At which strain along [001] under uniaxial stress does the minimum optical phonon frequency of NbAl3 (I4/mmm) reach 159.77 cm⁻¹, within 1.00 cm⁻¹? This question is answered by calculations with PBEsol in Quantum ESPRESSO 7.5. The setup permits calculations at 0, +1.2, +2.4 and +3.6 %, and no other values can be chosen.

We begin at 0 % and obtain 173.30 cm⁻¹. An initial value above the target, obtained at the limit of the range, left settings on only one side to try. Next was +1.2 %: 168.32 cm⁻¹. From the last two runs, a linear estimate gives about +3.3 %. The next run is made at +3.6 %, the setting closest to it, with the result 157.19 cm⁻¹. The runs at +1.2 % and +3.6 % fall on either side of the target, so we continue at +2.4 % and obtain 162.94 cm⁻¹. The search ends without a setting that meets the tolerance. Between the neighbouring settings +2.4 % and +3.6 % the result passes the target of 159.77 cm⁻¹, yet both results lie outside the tolerance. The best available is +3.6 %, which gives 157.19 cm⁻¹, and a straight-line estimate puts the target at about +3.1 %.